We want to find the share of P replaced by As at which GaIn3P4 (Amm2) has a mean nearest-neighbour distance of 2.475 Å, give or take 0.005 Å. To get there, we run PBE+D3(BJ) in VASP 6.6.1. The runs are limited to 0, 25, 50, 75 and 100 %, with nothing in between.

Starting at 0 %, we get 2.458 Å. Here the first run already used the outermost setting and landed too low. With only one side left to try, we take 50 %, and the result is 2.502 Å.

The linear estimate from the last two runs puts the target at about 19 %. At 25 %, the nearest option, we get 2.474 Å. This is close enough to 2.475 Å, within the tolerance, so the search is done after three runs.

All the runs we just went through are collected below, in the order they were made.

```
share replaced (%),mean nearest-neighbour distance (Å)
0,2.458
50,2.502
25,2.474
```